Using PBEsol in GPAW 26.7.0, runs at several settings of biaxial strain in the (0001) plane are made until the maximum zone-centre phonon frequency without LO shift of Mg2AsCl (P3m1) lies within 1 cm⁻¹ of 336 cm⁻¹. Runs can be done only at -2.4, -1.2, 0, +1.2 and +2.4 %.

A first calculation at 0 % yields 332 cm⁻¹. That is too low, and one run alone does not show which way to go, so a second run is made at +2.4 %. It gives 326 cm⁻¹.

Drawing a straight line through the last two results puts the target at about -1.6 %, so -1.2 % is run next and gives 336 cm⁻¹. That result is close enough to the target of 336 cm⁻¹, and the search stops after three runs.